### Determination of the thickness of a hydrogen-capped film with (10-10) faces that gives SiGe (R-3m) a specified band gap

The objective is a band gap of 2.002 eV for SiGe (R-3m), to within 0.040 eV, by adjusting the thickness of a hydrogen-capped film with (10-10) faces. Each run is a PBE calculation in GPAW 26.7.0. Calculations are available only at the following settings: 3.4, 4.6, 5.7 and 6.9 Å.

The first run, at 6.9 Å, gives 1.435 eV.
The opening run was placed at the end of the range and returned a value below the target. This leaves candidate settings on one side only. The run at 5.7 Å follows and yields 1.590 eV.
The previous step moved toward the target without reaching it. A run further on, at 3.4 Å, yields 2.252 eV.
Since the target is bracketed by the runs at 3.4 Å and 5.7 Å, an intermediate setting of 4.6 Å is chosen. The result is 1.990 eV.
This meets the tolerance, and the search is complete after four runs.